Screening crystals of space group P2_1 for a target Debye temperature

Which of 10 crystals of space group P2_1 reaches a Debye temperature of 544.44 K, within 8.00 K? Candidates are calculated one after another with PBEsol in VASP 6.6.1.

The mean nearest-neighbour distance of each candidate is known from earlier calculations and is listed below.

| candidate | mean nearest-neighbour distance (Å) |
|---|---|
| YNbO4 | 2.02 |
| ZrNbNO3 | 2.02 |
| Co2SbAsSe2 | 2.38 |
| Ru2SiGe | 2.41 |
| NbInS2O2 | 2.17 |
| TiNbNO3 | 1.96 |
| GaRu2P | 2.34 |
| YAlGaN3 | 1.96 |
| FePdAs2Se2 | 2.35 |
| AlGaInN3 | 1.94 |

The choice is guided by earlier results for crystals of space group P2_1: where the mean nearest-neighbour distance is larger, the Debye temperature is mostly lower.

The first candidate is Co2SbAsSe2, with a Debye temperature of 437.49 K. The result is below target. Next is NbInS2O2, with a smaller mean nearest-neighbour distance of 2.17 Å, giving 352.05 K. NbInS2O2 does not follow the rule of thumb. Its result moved away from the target, so mean nearest-neighbour distance alone does not decide. To raise the value, AlGaInN3 (mean nearest-neighbour distance 1.94 Å, so smaller) is tried: 571.01 K. The result is above target. Next is YNbO4, with a larger mean nearest-neighbour distance of 2.02 Å, giving 540.46 K. With this result inside the tolerance, this crystal is the answer. The search ends.